The aim is to find the biaxial strain in the (001) plane that brings the mean nearest-neighbour distance of Ni3PtSi4 (Pmc2_1) to 2.3163 Å, with a tolerance of 0.0020 Å. Runs were done with PET-MAD-S 1.6 in UPET. It should be kept in mind that calculations are possible at -3, -1.5, 0, +1.5 and +3 % and at no other settings.

The initial run was done at +1.5 % and yields 2.3051 Å.

The value so far is too low. Since stretching a crystal usually moves its atoms apart, the next run uses +3 %, which gives 2.3176 Å.

The target of 2.3163 Å is thus met within tolerance, and the search stops here.